Setting the lattice parameter a of GaSb (zinc blende) by variation of share of Ga replaced by Si

Task: find the share of Ga replaced by Si at which GaSb (zinc blende) has a lattice parameter a of 6.188 Å (tolerance 0.001 Å). Calculations are run with MACE-MPA-0 in MACE. The available settings are limited to 0, 6.25, 12.5 and 25 %.

Run 1, at 0 %: 6.203 Å. 12.5 % was chosen next, because the first run, made at one end of the range, had given a value that was too high and left settings on only one side. It gave 6.188 Å. The value is within the tolerance, and the search was stopped here, after two runs.